Among 12 crystals that contain magnesium, we look for one whose band gap is 1.056 eV, give or take 0.100 eV, using PW91 in GPAW to calculate one candidate after another.

Earlier calculations supply one number per candidate, the mean nearest-neighbour distance:

```
candidate     structure  mean nearest-neighbour distance (Å)
Mg3ZnO4           P-6m2                               2.0278
Mg4SnPbP4         I-42m                               2.7057
BaMgS2             R-3m                               2.8403
Mg2PbP2           P-4m2                               2.7106
MgAl2S4          spinel                               2.4329
Mg6As3P            R-3m                               2.6326
Mg2Bi      antifluorite                               3.0859
Mg3ZnO4           Pm-3m                               2.1340
MgAg          CsCl type                               2.8848
MgZnO2           P4/mmm                               2.1399
MgSe          rock salt                               2.7523
Mg3P2             Pn-3m                               2.6054
```

Among crystals that contain magnesium, a larger mean nearest-neighbour distance has mostly gone with a smaller band gap in earlier results, and the search uses this to pick candidates. Calculated first, MgAl2S4 yields a band gap of 2.533 eV. The result lies above the target. We move to a crystal with a larger mean nearest-neighbour distance, MgAg (2.8848 Å), and get 0.000 eV. A straight line through the last two results puts the target at a mean nearest-neighbour distance of about 2.6964 Å. Of the crystals left, Mg4SnPbP4 comes nearest, at 2.7057 Å, and gives 0.000 eV. The value falls short, which calls for a smaller mean nearest-neighbour distance. Next comes Mg3P2, with 2.6054 Å, and it yields 1.114 eV. That is close enough to the target to end the search, after four runs, with this crystal.